# Selecting a crystal from crystals that contain sulfur by its Debye temperature

We search 10 crystals that contain sulfur for a crystal with a Debye temperature of 617.73 K, accepting deviations up to 10.00 K. Each candidate is calculated separately with MACE-MPA-0 in MACE. To guide the search, we use the mean atomic mass, which is known for each candidate and is shown below.

```json
[
  {"candidate": "BaTiSO2 (P4/mmm)", "mean atomic mass (u)": 50},
  {"candidate": "CdSnSeS (P4/mmm)", "mean atomic mass (u)": 86},
  {"candidate": "Na10In2Se3S5 (P1)", "mean atomic mass (u)": 43},
  {"candidate": "Mg8Hg4Te7Se4S (P3m1)", "mean atomic mass (u)": 93},
  {"candidate": "CaTiSO2 (P4/mmm)", "mean atomic mass (u)": 30},
  {"candidate": "Sr2TiRuS6 (I4/m)", "mean atomic mass (u)": 52},
  {"candidate": "Hf2Si2SeS (P4mm)", "mean atomic mass (u)": 87},
  {"candidate": "La2Se2S (P-6m2)", "mean atomic mass (u)": 94},
  {"candidate": "InCuSO (Pmm2)", "mean atomic mass (u)": 57},
  {"candidate": "GdAgS2 (R3m)", "mean atomic mass (u)": 82}
]
```

Earlier results for crystals that contain sulfur show that those with a higher mean atomic mass mostly have a lower Debye temperature, and this guides the choice of the next candidate.

As the first candidate we take InCuSO. Its Debye temperature comes out at 239.47 K. The result is below the target, so we continue with CaTiSO2, a candidate with a lower mean atomic mass (30 u), and obtain 619.02 K. This crystal thus meets the target within the tolerance, which concludes the search after two runs.